At which biaxial strain in the (001) plane does the mean nearest-neighbour distance of ZrCuHg2 (F-43m) reach 2.915 Å, within 0.001 Å? This is answered by calculations with r2SCAN in VASP 6.6.1. For this question, the available settings are 0, +1, +2 and +3 % only.

Starting at 0 %, the calculation gives 2.898 Å. The value so far is too low. Since stretching a crystal usually moves its atoms apart, the next setting is +2 %, which gives 2.907 Å.

A linear estimate gives about +3.8 %. The next run uses the nearest available setting, +3 %, and yields 2.915 Å. This meets the target of 2.915 Å within the tolerance. The search is complete.